For NaBiS2 (R-3m), we look for the pressure that gives a lattice parameter a of 3.999 Å, accepting a deviation of 0.007 Å. The runs are done with the unnamed code at the PBEsol level. Keep in mind that calculations are possible at 0, 1.5, 3 and 4.5 GPa and at no other settings.

We begin with 0 GPa, which yields 4.014 Å. Known from physics: pressure usually shortens the lattice parameters. With the current value too high, the search moves to 1.5 GPa and obtains 3.981 Å. Between 0 GPa and 1.5 GPa there is no further setting to try. Their results bracket the target of 3.999 Å, but neither lies within the tolerance, so the search stops here. We report 0 GPa as the closest, with 4.014 Å, and note that a linear interpolation places the target at about 0.7 GPa.